The aim is to find, among 14 crystals that contain sulfur, one with a density of states near the Fermi level of 0.28 states/eV per atom, give or take 0.02 states/eV per atom. Candidates are calculated one by one with PW91 in GPAW. Before these calculations, the crystal structures were relaxed with PBE. For every candidate, the mean atomic mass is known in advance, as the table shows.

| candidate | mean atomic mass (u) |
|---|---|
| Pd2Te2SeS (Pm) | 97 |
| Sn2Te2SeS (Pm) | 101 |
| TiMoCS (P-6m2) | 47 |
| Pt2Te2SeS (Pm) | 126 |
| In4Se2SI (Cm) | 97 |
| Pt2Pb3SeS4 (Cm) | 122 |
| TaNbS5 (Pm) | 62 |
| HgSnTeS (R3m) | 120 |
| FeS (NiAs type) | 44 |
| Mn2TeS (R3m) | 67 |
| FeS (zinc blende) | 44 |
| FeS (Pnma) | 44 |
| ZrMoCS (P-6m2) | 58 |
| Al2CS (R-3m) | 25 |

Earlier results for crystals that contain sulfur show that those with a higher mean atomic mass mostly have a lower density of states near the Fermi level, which helps guide the choice.

Candidate one is TiMoCS, and it gives 0.47 states/eV per atom.

The result is above the target. Moving to a higher mean atomic mass, we try Mn2TeS (67 u), which gives 0.54 states/eV per atom.

The result for Mn2TeS moved away from the target, against the rule of thumb, so mean atomic mass is not all that counts. The search goes on. Since the value is too high, the next candidate should have a higher mean atomic mass. I take Sn2Te2SeS (101 u), which yields 0.37 states/eV per atom.

By a straight line through the two latest points, the target corresponds to a mean atomic mass of about 119 u. We pick HgSnTeS, at 120 u, and get 0.39 states/eV per atom.

The value for HgSnTeS drifted away from the target despite its mean atomic mass. So mean atomic mass is not all that matters, and the search carries on. Since the value lies above the target, the search picks Pt2Te2SeS, whose mean atomic mass of 126 u is higher. It gives 0.29 states/eV per atom.

This is the crystal we were looking for, found after five runs.